Which of 12 crystals of three elements has a Young's modulus of 226 GPa, to within 10 GPa? We calculate the Young's modulus one candidate at a time with PET-OMat-S in UPET.

The table below lists the mean nearest-neighbour distance of each candidate, taken from earlier calculations.

\begin{tabular}{lrr}
\hline
candidate & structure & mean nearest-neighbour distance (Å) \\
\hline
Ni3RuSi8 & Pm-3m & 2.3658 \\
Cu4AgPt & Cm & 2.5723 \\
NbWMo2 & P2/m & 2.7602 \\
SrLaBi & I4/mmm & 3.4830 \\
Mg5Se4S & R3m & 2.5542 \\
Zn2HgTe3 & Imm2 & 2.7077 \\
MnPd2Sn & Heusler & 2.7809 \\
Ti3WSi4 & Pmm2 & 2.6204 \\
SrGaAg2 & R-3m & 2.8664 \\
Na5Br2Cl3 & Immm & 2.8732 \\
VAlC2 & R-3m & 2.0932 \\
Fe3Ni5Pt2 & C2/m & 2.4680 \\
\hline
\end{tabular}

In earlier results for crystals of three elements, a larger mean nearest-neighbour distance usually came with a lower Young's modulus. The search makes use of this. Our first choice is Cu4AgPt, with a result of 102 GPa. The result is below the target. Next is Ni3RuSi8, with a smaller mean nearest-neighbour distance of 2.3658 Å, which gives 116 GPa. Since the value is too low, we move to VAlC2, which has a smaller mean nearest-neighbour distance (2.0932 Å). The result is 386 GPa. The search ends here without a match. Going by the results so far and the rule that guided the search, the crystal we want should have a mean nearest-neighbour distance between 2.0932 Å and 2.3658 Å, but none of the candidates we have not yet tried falls in that range. The closest result was that of Ni3RuSi8, at 116 GPa.